The question was at which share of Ni replaced by Co the lattice parameter a of Ta2Ni (I4/mcm) comes to 6.156 Å, within 0.001 Å. We answered it with PBEsol calculations in the unnamed code. The accessible settings are restricted to 0, 6.25, 12.5 and 25 %.

A first calculation at 12.5 % yielded 6.148 Å.

Since one run alone gives no direction and the value was too low, a second run followed at 6.25 %. It yielded 6.156 Å.

This meets the tolerance. In total, the search required two runs.